## How the shear strain between [110] and [001] controls the Fermi velocity of ZrN (rock salt)

Using PBEsol in the unnamed plane-wave code, we look for the shear strain between [110] and [001] that brings the Fermi velocity of ZrN (rock salt) to 10.236 ×10⁵ m/s, within 0.005 ×10⁵ m/s. Now, runs can be done at 0, +0.75, +1.5 and +2.25 %, but not at any other setting.

Beginning at 0 %, the result is 10.303 ×10⁵ m/s. The first run lay at the limit of the available settings, and its value is too high. Of the settings left, +0.75 % is taken next. The result is 10.274 ×10⁵ m/s. A straight line through the last two runs reaches the target at about +1.73 %. The nearest setting we can use is +1.5 %, and it gives 10.235 ×10⁵ m/s. So we have hit the target of 10.236 ×10⁵ m/s within the tolerance, and it took three runs in total.